Here is how I searched 12 films with (110) faces for an electron affinity of 3.72 eV, to within 0.10 eV. Each candidate was calculated separately with HSE06 in VASP 6.6.1. I should mention that the geometries were relaxed beforehand with PBEsol.

The table below lists the band gap of each candidate, which I took from earlier calculations.

```json
[
  {"candidate": "Zn2SO(110)", "crystal structure": "P4/mmm", "film": "9.5 Å", "band gap (eV)": 1.918},
  {"candidate": "BaS(110)", "crystal structure": "rock salt", "film": "20.2 Å", "band gap (eV)": 2.539},
  {"candidate": "KF(110)", "crystal structure": "–", "film": "11 Å, K at the surface", "band gap (eV)": 6.221},
  {"candidate": "ZrPtGe(110)", "crystal structure": "half-Heusler", "film": "10.8 Å", "band gap (eV)": 0.442},
  {"candidate": "HfTiO4(110)", "crystal structure": "I4_1md", "film": "4.7 Å", "band gap (eV)": 5.516},
  {"candidate": "Lu2Si2O7(110)", "crystal structure": "C2/m", "film": "5.3 Å", "band gap (eV)": 5.190},
  {"candidate": "CdO(110)", "crystal structure": "zinc blende", "film": "7.2 Å", "band gap (eV)": 1.755},
  {"candidate": "YAl2N3(110)", "crystal structure": "Cmc2_1", "film": "15.0 Å", "band gap (eV)": 3.010},
  {"candidate": "PbCl2(110)", "crystal structure": "fluorite", "film": "12.2 Å", "band gap (eV)": 4.265},
  {"candidate": "AlN(110)", "crystal structure": "zinc blende", "film": "6.2 Å", "band gap (eV)": 3.722},
  {"candidate": "HgS(110)", "crystal structure": "zinc blende", "film": "14.6 Å", "band gap (eV)": 1.136},
  {"candidate": "CaCdTe2(110)", "crystal structure": "–", "film": "9 Å, Cd at the surface", "band gap (eV)": 0.830}
]
```

Among films with (110) faces, a larger band gap has mostly gone with a smaller electron affinity in earlier results. I let that steer which candidate to try.

I started with Lu2Si2O7(110), whose electron affinity came out at 2.42 eV. That was too low. I tried YAl2N3(110) next, with a band gap of 3.010 eV, which is smaller, and found 1.45 eV. YAl2N3(110) moved the result away from the target despite its band gap, which shows that band gap isn't the whole story. The search went on from there. As the last result was too low, the search moved to a smaller band gap and took ZrPtGe(110) (0.442 eV), giving 3.73 eV. That makes this the crystal I was after, matching 3.72 eV closely enough.